We look for a crystal among 13 crystals that contain indium whose minimum direct gap is 1.230 eV, to within 0.080 eV. Each candidate is calculated separately with mBJ, using VASP. Structural relaxation was done beforehand, with r2SCAN.

For every candidate, the mean atomic mass is known beforehand. It is given in the following table.

```
candidate,structure,mean atomic mass (u)
Sc2AlIn2N5,R3m,42
YSc4InN6,P2/m,39
In2BN3,P6_3mc,47
GaIn3N4,Pm,59
AlIn4As4P,Cm,82
ZnIn4CdSe8,C2,91
ScInN2,C2/m,47
Sc3InN4,C2/c,38
InAgTeS,I2_12_12_1,96
GaIn2Sb3,Imm2,111
AlGaIn2O6,Cm,42
InB5N6,Cm,21
AlGa2InSb4,R3m,96
```

Among crystals that contain indium, a higher mean atomic mass mostly goes with a smaller minimum direct gap, as earlier results show. We use this to choose which candidate to calculate.

The first calculation, for Sc2AlIn2N5, gives 2.503 eV.

The value exceeds the target. A candidate with a higher mean atomic mass is AlIn4As4P (82 u), and its result is 1.020 eV.

We are below the target and go to a lower mean atomic mass: the calculation for GaIn3N4, with a mean atomic mass of 59 u, yields 1.120 eV.

The result is below the target. We therefore choose a candidate with a lower mean atomic mass, namely In2BN3 (47 u), and obtain 1.275 eV.

The search is complete: this is the crystal we were after, found after four runs.